Which biaxial strain in the plane normal to [001] gives ZnS (wurtzite) the wanted band gap

The target was a band gap of 1.86 eV for ZnS (wurtzite), within 0.01 eV, reached by varying the biaxial strain in the plane normal to [001]. The calculations used PBE in the unnamed plane-wave code. Runs were possible only at 0, +0.6, +1.2, +1.8, +2.4 and +3 %.

Run 1 was made at 0 % and gave 2.08 eV. Since the opening run sat at the edge of the available settings and came out too high, only one direction was left to search. +1.8 % followed and returned 1.98 eV. The last step went the right way but not far enough, so the next run was at +2.4 %. It gave 1.92 eV. A linear estimate from the last two runs put the target near +3.00 %. The run at +3 %, the closest setting available, gave 1.86 eV. This was within the tolerance, and the search for 1.86 eV ended after four runs.